We seek, among 10 crystals that contain nitrogen, a crystal whose minimum direct gap is 1.7 eV to within 0.1 eV. Each candidate is calculated in turn using HLE17 in VASP 6.6.1. Structural relaxation was carried out separately, with HSE06, prior to these calculations. For all candidates, the mean atomic mass is available beforehand:

```
candidate          mean atomic mass (u)
BN (wurtzite)                     12.41
SbNO (I2_12_12_1)                 50.59
BaHfN2 (P4/nmm)                   85.96
TaNO (P2_1/c)                     70.32
HfPbN2 (P4/nmm)                  103.43
CaHfN2 (P4/nmm)                   61.65
SrZrN2 (R-3m)                     51.71
ScBN2 (P3m1)                      20.95
AlN (wurtzite)                    20.49
YN (rock salt)                    51.46
```

The choice is guided by a trend seen in earlier results for crystals that contain nitrogen: a higher mean atomic mass mostly comes with a smaller minimum direct gap. A first calculation, for HfPbN2, yields a minimum direct gap of 1.2 eV. The result falls short of the target. We therefore choose BaHfN2, whose mean atomic mass is lower (85.96 u), and obtain 1.7 eV. This is the required crystal. The search took two runs.